For TiN (rock salt), the aim is to find the share of N replaced by C at which the Poisson's ratio comes to 0.2802, within 0.0001, using GFN1-xTB calculations in tblite 0.8.0. Only the settings 0, 25, 50, 75 and 100 % were available for the runs.

First, 50 % is tried, giving 0.2850.

This is too high, and a single run does not show which way to go, so a second run is made at 0 %. It gives 0.3093.

With the last step in the wrong direction, 75 % on the other side comes next, giving 0.2805.

The last step went the right way but not far enough, so the next run is at 100 %, further on. It gives 0.2802.

Here the tolerance is met, and the search stops after four runs in total.

Gathered here, in order of execution, are all the runs discussed in the preceding paragraphs.

| share replaced (%) | Poisson's ratio |
|---|---|
| 50 | 0.2850 |
| 0 | 0.3093 |
| 75 | 0.2805 |
| 100 | 0.2802 |